The question is at which biaxial strain in its plane the maximum zone-centre phonon frequency without LO shift of WMoS4 (single layer) reaches 443.77 cm⁻¹, within 0.50 cm⁻¹. I approached it with PET-OMAD-S calculations in UPET. No settings other than 0, +0.75, +1.5 and +2.25 % can be used for the runs.

At 0 %, the calculation gives 450.16 cm⁻¹. With the first run at the end of the available range giving a value that is too high, all remaining settings lie on one side of it. Of these, +1.5 % is tried next and gives 443.86 cm⁻¹. With the result inside the tolerance, the search stops at this point.